## Finding the strain along [0001] under uniaxial stress that gives LiAlO2 (R-3m) a chosen density

What strain along [0001] under uniaxial stress brings the density of LiAlO2 (R-3m) to 3.31 g/cm³? We accept anything within 0.01 g/cm³ and find it with PET-OMat-S calculations in UPET. The list of possible settings is short: -4.5, -3, -1.5 and 0 %. Nothing outside that list can be run.

The first run is at −1.5 %, and it gives 3.36 g/cm³.

The value so far is too high. We know that stretching a crystal usually lowers its density, so the next setting should be on the side this points to. That is 0 %, and it gives 3.31 g/cm³. That is within the tolerance of the target, so the search ends here.